Search over pressure for a target volume per atom in AgCl (rock salt)

The task is to find the pressure at which the volume per atom of AgCl (rock salt) reaches 19.35 Å³, within 0.10 Å³, using PBE+D4 calculations in CP2K. The available settings were limited to 0, 1.5, 3 and 6 GPa.

The first run, at 0 GPa, gives 21.28 Å³. The value so far is too high. Since pressure lowers the volume per atom, the next setting is 3 GPa, which gives 20.15 Å³. Drawing a straight line through the last two results puts the target at about 5.1 GPa. Of the available settings, 6 GPa is nearest, and it gives 19.30 Å³. Here the target of 19.35 Å³ is met within the tolerance, after three runs in total.